## Search over thickness of a film with (100) faces for a chosen density of states near the Fermi level in Al3In (I4/mmm)

Question: at which thickness of a film with (100) faces does the density of states near the Fermi level of Al3In (I4/mmm) reach 0.440 states/eV per atom, within 0.003 states/eV per atom? Answered by calculations with r2SCAN in VASP 6.6.1. All structures had been relaxed with PBE prior to the calculations. Settings that can be run are limited to 4.2, 6.3, 8.4 and 10.5 Å.

Initial setting 6.3 Å. Result: 0.449 states/eV per atom.

Result too high, direction unknown from one point. Run at 4.2 Å gives 0.565 states/eV per atom.

That step went the wrong way. At 8.4 Å the result is 0.442 states/eV per atom.

The target was 0.440 states/eV per atom, and this result is within tolerance. Done.